Finding a target longitudinal speed of sound in crystals of space group Immm

Which of 15 crystals of space group Immm has a longitudinal speed of sound of 9.3 km/s, within 0.2 km/s? We calculate the longitudinal speed of sound one candidate at a time with SevenNet-0 in SevenNet. We already have the mean atomic mass for each crystal, listed below.

| candidate | mean atomic mass (u) |
|---|---|
| Ti4CrN5 | 31.35 |
| Fe2NiCu2 | 59.50 |
| Ti2CrN3 | 31.63 |
| VW3Si8 | 68.93 |
| Co4Ni | 58.89 |
| TiNb2C3 | 44.95 |
| Y2TaP3O | 66.81 |
| Ti4NbN5 | 35.44 |
| LuTa2AlO8 | 57.65 |
| Ta2NbC3 | 81.81 |
| Ta2WMo | 160.42 |
| Gd2TiN3 | 67.40 |
| Sc4AlN5 | 27.68 |
| Hf2TiO6 | 55.65 |
| YSc4N5 | 33.88 |

Among crystals of space group Immm, mean atomic mass and longitudinal speed of sound mostly move in opposite directions: a higher mean atomic mass tends to mean a lower longitudinal speed of sound. This guides our choice.

We start with Ta2WMo, which gives 4.4 km/s. This is too low, so we pick a crystal with a lower mean atomic mass: Fe2NiCu2, at 59.50 u. It gives 5.0 km/s. Since the result is too low, the next candidate has a lower mean atomic mass: Sc4AlN5, at 27.68 u, giving 9.3 km/s. This crystal is the one we were looking for.